The question addressed is which of 14 crystals that contain strontium has a formation energy of −3.218 eV/atom, within 0.100 eV/atom. The formation energy is calculated one candidate at a time with r2SCAN in VASP. The mean nearest-neighbour distance of each candidate, as known from earlier calculations, is listed in the following table.

| candidate | mean nearest-neighbour distance (Å) |
|---|---|
| BaSr2Sn4PbO12 (I4/mmm) | 2.204 |
| Sr3Hf2TiO9 (P4/mmm) | 2.163 |
| SrIr2PbO6 (P-6m2) | 2.179 |
| BaSrZrNbO6 (F-43m) | 2.209 |
| Sr2FeWO6 (Fm-3m) | 2.118 |
| Sr7CaIn2Bi2 (Fmm2) | 3.366 |
| Sr3P2O8 (R-3m) | 1.758 |
| SrTi2SnO6 (P4/mmm) | 2.119 |
| SrAl2B2O7 (R32) | 1.548 |
| Sr2SiO4 (I4/mmm) | 2.031 |
| SrNb2C2 (P2/m) | 2.217 |
| SrHfSb2 (R-3m) | 3.034 |
| Sr2TiRuO6 (I4/m) | 2.106 |
| BaSrCu4O4 (I-4m2) | 1.976 |

Among crystals that contain strontium, a larger mean nearest-neighbour distance has mostly been found together with a higher formation energy in earlier results. The choice of the next candidate is guided by this. A first calculation was made for Sr7CaIn2Bi2, giving −0.631 eV/atom. Since the result was too high, SrNb2C2 was chosen next for its smaller mean nearest-neighbour distance of 2.217 Å. A value of −0.033 eV/atom was obtained. The result for SrNb2C2 moved away from the target, against the rule of thumb, so the mean nearest-neighbour distance is evidently not all that counts. The search was continued. Since the result was too high, Sr3P2O8 was chosen next for its smaller mean nearest-neighbour distance of 1.758 Å. A value of −3.210 eV/atom was obtained. Since this crystal meets the target, it is taken as the result of the search, which required three runs.